At which share of Se replaced by S does the longitudinal speed of sound of ZnIn2Se4 (P-42m) reach 3.79 km/s, within 0.03 km/s? We answer this with calculations using PBEsol in VASP. For this question, the runs are limited to 0, 25, 50, 75 and 100 %. Other settings cannot be computed here.

For a start, we try 0 %, which gives 3.47 km/s. Here is what we know so far: the first run used the end of the range, and its value is too low. The remaining settings all lie on one side of it. Trying 25 % next, we get 3.60 km/s. The linear estimate from the last two runs is about 62 %. The closest setting we can use is 50 %, which gives 3.77 km/s. We have hit the target of 3.79 km/s closely enough, so no more runs are needed. In total the search took three runs.